# Biaxial strain in the (100) plane required for a target minimum optical phonon frequency in ZrGeO4 (I4_1/a)

Search over biaxial strain in the (100) plane for ZrGeO4 (I4_1/a). Goal: minimum optical phonon frequency 160 cm⁻¹ ± 1 cm⁻¹. Each run uses rigid-ion Morse in LAMMPS 22 Jul 2025. Runs are available only at -1.6, -0.8, 0, +0.8 and +1.6 %.

The first run, at -1.6 %, gives 173 cm⁻¹. Run one sat at the edge of the available settings and came out too high. With one side left to search, 0 % is next. Result: 166 cm⁻¹. A straight line through the last two runs reaches the target at about +1.37 %. The nearest available setting, +1.6 %, gives 154 cm⁻¹. By a linear estimate the target lies at about +0.80 %. The next run is at the nearest available setting, +0.8 %: 161 cm⁻¹. The target was 160 cm⁻¹. This result is within tolerance, and the search stops here.

The following table lists each of the runs above in the order in which they were carried out.

```
strain (%)	min. optical phonon at Γ (cm⁻¹)
-1.6	173
0	166
1.6	154
0.8	161
```